Adjusting the volume per atom of TiMoN2 (P-6m2) by varying the biaxial strain in the (0001) plane

To determine the biaxial strain in the (0001) plane at which TiMoN2 (P-6m2) attains a volume per atom of 10.04 Å³, within 0.03 Å³, a series of CHGNet 0.3.0 calculations was carried out in the chgnet package. Calculations are available only at -1, 0, +1 and +2 %, so the search is confined to these settings.

A first run at -1 % produces 9.84 Å³. Because stretching a crystal usually gives it more volume, a result that is too low points to the side of the range where 0 % lies, and the run at that setting gave 9.96 Å³.

A linear estimate based on the two most recent runs places the target near +0.7 %, so the next calculation is made at +1 %, the closest available setting. It yields 10.10 Å³. Between 0 % and +1 %, two adjacent settings among those available, the result passes through the target of 10.04 Å³ without either one falling within the tolerance. Of these, +1 % is closer, at 10.10 Å³, and linear interpolation suggests the target would be met at about +0.6 %.

A summary of every run described above, listed in chronological order, is provided in the table below.

| strain (%) | volume per atom (Å³) |
|---|---|
| -1 | 9.84 |
| 0 | 9.96 |
| 1 | 10.10 |